The question addressed here is at which share of In replaced by Al the band gap of In2SbAs (P-4m2) reaches 1.421 eV, within 0.060 eV. It is answered by HSE06 calculations in VASP 6.6.1. The crystal structures used here had previously been relaxed with PBEsol. The available runs are restricted to 0, 50, 75 and 100 %, and no intermediate settings can be computed.

Starting at 50 %, the calculation returns 0.895 eV. This is below the target. To establish which way the value changes, a second run is made at 0 %, with the result 0.178 eV.

The straight line through the two most recent results meets the target at roughly 87 %. At 75 %, the nearest setting that can be used, the calculation gives 1.196 eV. From a linear estimate based on the last two runs, the target lies at about 92 %. The next run is therefore made at 100 %, the nearest available setting, and gives 1.388 eV. Since this is within the tolerance, the search terminates here, having required four runs.